One candidate at a time, MACE-MPA-0 calculations in MACE 0.3.16 are used to find which of 13 crystals that contain indium reaches a mean nearest-neighbour distance of 1.977 Å, to within 0.030 Å.

Already available for all candidates is the mean atomic mass:

```
candidate     structure  mean atomic mass (u)
In2CdSiO6         P-6m2                  46.6
InAgS2            P-4m2                  71.7
ScGaInN3           I4mm                  45.3
InAg2                Cm                 110.2
AlInSe3            C2/m                  75.7
InTl               Imma                 159.6
GaIn2N3          I4/mmm                  56.9
Sc4GaInN6            Pm                  37.4
AlGaIn3As3N2         Cm                  69.4
AlInAg2Te4          I-4                 108.5
AlIn4As5          I-4m2                  86.1
In5As4P              Cm                  90.5
Al2Ga3InAs6          Cm                  69.0
```

In earlier results for crystals that contain indium, the mean nearest-neighbour distance is mostly larger where the mean atomic mass is higher. This was taken as a guide for the search among crystals that contain indium.

1. For AlGaIn3As3N2, taken first, the mean nearest-neighbour distance is found to be 2.205 Å.
2. To bring the value down, In2CdSiO6 is calculated (mean atomic mass 46.6 u, lower): 1.958 Å.

In2CdSiO6 meets the target with 1.958 Å, after two runs.